### Setting the pressure to reach a wanted lattice parameter b for TaNbV2Si4 (Pmmm)

The task: find the pressure at which TaNbV2Si4 (Pmmm) has a lattice parameter b of 4.31 Å, give or take 0.01 Å. Each trial is a PBEsol calculation run in VASP 6.6.1. For this exercise, a calculation can be done at 0, 4, 8 and 12 GPa, but not in between or beyond these values.

The first run, at 0 GPa, gives 4.41 Å. So far the result is too high. Here it helps that pressure usually shortens the lattice parameters. Following that, we move to 4 GPa, which gives 4.36 Å. Drawing a straight line through the last two points, we expect the target near 8.0 GPa. We run the closest setting, 8 GPa, and get 4.31 Å. This meets the target of 4.31 Å within the tolerance, which took three runs in all.